The target is a mean nearest-neighbour distance of 2.5819 Å ± 0.0006 Å for ZrSnS4 (single layer). The biaxial strain in its plane is varied, and each setting is evaluated with PET-OMat-S in UPET 0.3.1. No settings other than -0.5, 0, +0.5 and +1 % are accessible in the calculations.

An initial calculation at 0 % resulted in 2.5736 Å. Because stretching a crystal usually moves its atoms apart, a result that is too low indicates on which side the next setting lies. +0.5 % was therefore run, giving 2.5778 Å.

A linear estimate from the last two results places the target near +0.99 %. The closest available setting is +1 %, which gave 2.5819 Å. With 2.5819 Å at +1 %, the target is met, and the search ends after three runs.